**Finding the pressure that gives Ni3Ag3Sn2 (P4mm) a target density**

At what pressure does the density of Ni3Ag3Sn2 (P4mm) come to 9.67 g/cm³, within 0.03 g/cm³? To find out, we ran MACE-MPA-0 calculations in MACE 0.3.16 at several settings. Runs are only possible at the following settings: 0, 2, 4 and 6 GPa.

A first run at 6 GPa comes out at 10.02 g/cm³. Our current value is too high. Physics points the way here: pressure raises the density. Following that, we moved to 4 GPa and obtained 9.86 g/cm³. Drawing a straight line through the last two results puts the target near 1.6 GPa, so we run at 2 GPa, the closest setting available, and get 9.67 g/cm³. The result is within the tolerance, which completes the search after three runs.